**Finding the pressure that gives Zr2HfO6 (P-3m1) its target lattice parameter a**

At which pressure does the lattice parameter a of Zr2HfO6 (P-3m1) hit 3.5901 Å, within 0.0020 Å? We find out by running MACE-MPA-0 calculations in MACE. For this study, runs are limited to 0, 2.5, 5, 7.5 and 10 GPa, with nothing in between.

First up is 7.5 GPa, giving 3.5944 Å.

So far the result is too high. We know that pressure usually shortens the lattice parameters, so that points to 10 GPa as the next setting. It gives 3.5837 Å. Between 7.5 GPa and 10 GPa the result crosses 3.5901 Å, but there is no setting in between, and neither end is close enough. We report 7.5 GPa, which gives 3.5944 Å. A linear estimate places the target near 8.5 GPa.